## Target effective hole mass for WMoSe4 (P-6m2): search over biaxial strain in the (0001) plane

The biaxial strain in the (0001) plane is sought at which WMoSe4 (P-6m2) has an effective hole mass of 0.95 mₑ, to within 0.01 mₑ. The effective hole mass is calculated with PBE+D3(BJ) using GPAW 26.7.0. Runs can be performed at -1, 0, +1 and +2 %, and at no other setting.

Run 1 is made at 0 % and gives 0.88 mₑ.

Being too low, and with the direction not yet known from one run, the result calls for a second run at -1 %. This gives 0.95 mₑ. This meets the target within the tolerance. In total, two runs were needed.